Among 16 crystals of the Cu3Au type, one is sought whose density equals 10.0 g/cm³ within 0.5 g/cm³. Each candidate is calculated in turn with PBE+D3(BJ) in VASP 6.6.1. The following table gives the known mean atomic mass of every candidate.

| candidate | mean atomic mass (u) |
|---|---|
| Ni3Si | 51 |
| La3In | 133 |
| AlNi3 | 51 |
| Sn3Te | 121 |
| InSb3 | 120 |
| Ca3Lu | 74 |
| Cu3Au | 97 |
| TiRh3 | 89 |
| TiAl3 | 32 |
| ScAl3 | 31 |
| AgAu3 | 175 |
| InAg3 | 110 |
| Tl3Cu | 169 |
| S3O | 28 |
| Sn3O | 93 |
| TiPt3 | 158 |

Among crystals of the Cu3Au type, a higher mean atomic mass has mostly gone with a higher density in earlier results, and the search makes use of this.

For the first candidate, AlNi3, the calculated density is 7.7 g/cm³. Because the last result is too low, the search moves to a crystal with a higher mean atomic mass, namely Ca3Lu (74 u). The result is 3.3 g/cm³. The value for Ca3Lu runs against the expected trend and lies further from the target. Other factors besides the mean atomic mass play a part, and the search continues. Since the result is below the target, a crystal with a higher mean atomic mass is chosen next. This is TiPt3, whose mean atomic mass is 158 u, and its result is 17.7 g/cm³. The last two results, joined by a straight line, indicate a mean atomic mass of about 113 u. The next candidate is therefore InAg3, whose mean atomic mass of 110 u is closest, and the calculation gives 10.1 g/cm³. That result is within the tolerance, so this is the crystal that was sought.